For HfSiGe2O8 (Pmmm), the strain along [001] under uniaxial stress was sought at which the volume per atom equalled 9.897 Å³ to within 0.006 Å³. The runs used PBEsol in VASP. Runs were possible only at the following settings: 0, +0.5, +1 and +1.5 %.

A first calculation was made at +1 %. The result was 9.982 Å³. The current value was too high, and stretching a crystal usually gives it more volume. Accordingly, +0.5 % was chosen as the next setting. Its run gave 9.940 Å³. A straight line through the last two runs reached the target at about -0.01 %. The nearest setting available was 0 %, which gave 9.899 Å³. This was within the tolerance of the target, and the search ended after three runs.

Each run from the steps above appears in the table below, listed in the order of execution.

| strain (%) | volume per atom (Å³) |
|---|---|
| 1 | 9.982 |
| 0.5 | 9.940 |
| 0 | 9.899 |